A crystal with an effective hole mass of 0.39 mₑ within 0.02 mₑ is sought among 11 crystals of space group P3m1. The calculations, performed one candidate at a time, employ LDA in VASP. The crystal structures entering these calculations had been optimized with PBEsol. For each candidate, the band gap has been determined in earlier calculations. These values are collected below.

| candidate | band gap (eV) |
|---|---|
| Zn5CdTe5Se | 0.31 |
| ScInN2 | 1.06 |
| ScGaInN3 | 1.48 |
| Al3As2P | 1.27 |
| ZnCd3Te4 | 0.58 |
| MgZnSe2 | 1.48 |
| SiGe2 | 0.34 |
| MgZnGeO3 | 0.68 |
| Cu5AuI6 | 0.71 |
| Mg2AsI | 1.47 |
| AlIn2AsP2 | 0.56 |

As earlier results for crystals of space group P3m1 show, candidates whose band gap is larger usually have an effective hole mass that is larger as well. The search is steered by this trend. The first candidate is Zn5CdTe5Se, with a calculated effective hole mass of 0.21 mₑ. This result is too low, so a crystal with a larger band gap is chosen next: SiGe2, with a band gap of 0.34 eV. It gives 0.08 mₑ. Contrary to the rule of thumb, SiGe2 moved the result away from the target. Evidently the band gap does not account for everything, and the search goes on. With the result too low, AlIn2AsP2 is selected for its larger band gap (0.56 eV). Its calculated value is 0.13 mₑ. The value lies below the target. The next candidate, Cu5AuI6, has a larger band gap of 0.71 eV and gives 0.40 mₑ. Accordingly, this is the crystal in question, and the search ends here.